Biaxial strain in the (100) plane as a handle on the density of La4TeSO4 (Cmmm)

The question here is which biaxial strain in the (100) plane brings the density of La4TeSO4 (Cmmm) to 6.086 g/cm³, with a tolerance of 0.010 g/cm³. The runs were done with PET-MAD-S 1.6 in UPET. Runs are possible only at the following settings: -0.8, 0, +0.8 and +1.6 %.

The first run, at -0.8 %, gives 6.225 g/cm³. The value so far is too high. Since stretching a crystal usually lowers its density, the next run uses +0.8 %, which gives 6.080 g/cm³. This result is close enough to 6.086 g/cm³, so we stop here.